# Selecting crystals that contain oxygen by their volume per atom

Among 15 crystals that contain oxygen, we searched for one with a volume per atom of 17.6 Å³ to within 0.4 Å³. Each candidate was calculated in turn with PBE as implemented in VASP.

For all candidates, the mean atomic mass is known in advance, as listed below.

| candidate | structure | mean atomic mass (u) |
|---|---|---|
| TaSiO4 | P6/mmm | 45.51 |
| TeO | P4_2/mmc | 71.80 |
| Na5RuSO2 | P4/mmm | 31.12 |
| SnBiO2 | P-3m1 | 89.92 |
| Sn3O | Im-3m | 93.03 |
| HfSiO4 | P2/m | 45.10 |
| CsAg3O2 | P6/mmm | 81.42 |
| LaNbO | P4/nmm | 82.61 |
| Na2Pd2O3 | P6/mmm | 43.83 |
| Mg3O2 | R-3m | 20.98 |
| HfSi3O2 | P-1 | 49.12 |
| Bi2Te2O3 | P-3m1 | 103.02 |
| SnBi2O5 | Cmcm | 77.08 |
| InSbO2 | Cm | 67.14 |
| LiTa4O | P4/mmm | 124.46 |

In earlier results for crystals that contain oxygen, crystals whose mean atomic mass is higher mostly have a larger volume per atom. We rely on this trend when selecting candidates.

1. The first candidate was CsAg3O2, with a volume per atom of 18.4 Å³.
2. To lower the result, the next candidate needed a lower mean atomic mass. SnBi2O5, with 77.08 u, gave 17.4 Å³.

It is therefore the crystal that was looked for. The search required two runs.